Using HSE06 in VASP, we look for the biaxial strain in its plane that brings the minimum direct gap of Sn3Se4S2 (single layer) to 1.60 eV, within 0.01 eV. Before these calculations, all structures had been relaxed using PBEsol. We can run calculations at -0.8, 0, +0.8 and +1.6 % and at no other settings.

At 0 %, the first value obtained is 1.58 eV.

That is too low, and a single run does not show which way to go, so a second run is made at +0.8 %. It gives 1.60 eV. That is within the tolerance, and the search is complete.